Finding the biaxial strain in the (001) plane that gives Cd2TeS (P-4m2) a wanted Poisson's ratio

Question: at what biaxial strain in the (001) plane is the Poisson's ratio of Cd2TeS (P-4m2) equal to 0.3611, within 0.0005? Method: PBEsol calculations with Quantum ESPRESSO. Keep in mind that runs can be done at -0.75, 0, +0.75 and +1.5 % and nowhere in between.

At 0 %, the first result is 0.3645. The result lies above the target. A second run at -0.75 % shows which way to go: it gives 0.3686. Draw a straight line through the last two results: it hits the target near +0.62 %. The nearest setting we can use is +0.75 %, and it gives 0.3612. That is close enough to 0.3611, so we stop.

The following table summarises each run in the order of calculation.

```json
[
  {"strain (%)": 0, "Poisson's ratio": 0.3645},
  {"strain (%)": -0.75, "Poisson's ratio": 0.3686},
  {"strain (%)": 0.75, "Poisson's ratio": 0.3612}
]
```